We want the lattice parameter a of Ru (hcp) at 2.6807 Å, within 0.0020 Å, and need the pressure that gets us there. Method: r2SCAN, program: the unnamed code. The available settings are limited to 0, 4, 8, 12 and 16 GPa, and the answer must be sought among these.

The first run, at 0 GPa, gives 2.7026 Å.

With the value too high and knowing that pressure usually shortens the lattice parameters, we step over to 8 GPa. That run gives 2.6815 Å. That matches 2.6807 Å within the tolerance. Search finished.